One at a time, 10 crystals that contain antimony are calculated with PET-OMAD-S in UPET 0.3.1 until one reaches a longitudinal speed of sound of 3.798 km/s, within 0.100 km/s. From earlier calculations, the candidates have the following mean nearest-neighbour distances:

```
candidate    structure  mean nearest-neighbour distance (Å)
Mg4Ag3PdSb4      P-43m                               2.7385
Tl3SbSe3           R3m                               2.8169
B5SbAs2P2          R3m                               2.0157
Ba2Sb           I4/mmm                               3.5299
Mg4AgPd3Sb4      P-43m                               2.7218
TaNbSb2           Imm2                               2.7690
Al2Ga2SbN3          Cm                               1.9760
In6Sb3AsP2        Pmm2                               2.6735
AlGaSbAs            Pm                               2.5095
LuY3Ni4Sb4       P-43m                               2.6992
```

Earlier results for crystals that contain antimony show that a larger mean nearest-neighbour distance mostly goes with a lower longitudinal speed of sound. This guides the choice.

The first run, on Mg4AgPd3Sb4, yields 4.140 km/s. The value exceeds the target, which points to a larger mean nearest-neighbour distance. Tl3SbSe3, with 2.8169 Å, gives 2.090 km/s. The last two results, joined by a straight line, place the target at a mean nearest-neighbour distance of about 2.7377 Å. Mg4Ag3PdSb4, at 2.7385 Å, is nearest and gives 3.840 km/s. This crystal is the one sought, and the search ends.